Which of these 14 crystals of space group P3m1 reaches a density of 10.6 g/cm³, within 0.4 g/cm³? Candidates are calculated singly with r2SCAN in the unnamed code. The mean atomic mass of each candidate is already known:

```
candidate,mean atomic mass (u)
Ta3VN2,103.6
TiZnN2,35.3
V2WCN2,54.3
Zr2Ta2CN,95.1
Ga2InBP4,48.6
ZnPbTeSe,119.8
ZnCuO2,40.2
MgZn2O3,33.8
WMo3N4,66.0
Ca2CdHgS4,65.2
La2Lu2Y2O9,63.3
Al2Ga3InN6,38.5
AgPt2Ru,149.8
Al3CuIr,67.3
```

For crystals of space group P3m1, earlier results show that those with a higher mean atomic mass mostly have a higher density, so the choice follows mean atomic mass.

Calculating TiZnN2 first yields a density of 5.5 g/cm³.

To bring the value up, we choose a higher mean atomic mass. Zr2Ta2CN has 95.1 u and gives 10.5 g/cm³.

Its value matches 10.6 g/cm³ within the tolerance, so this is the crystal looked for.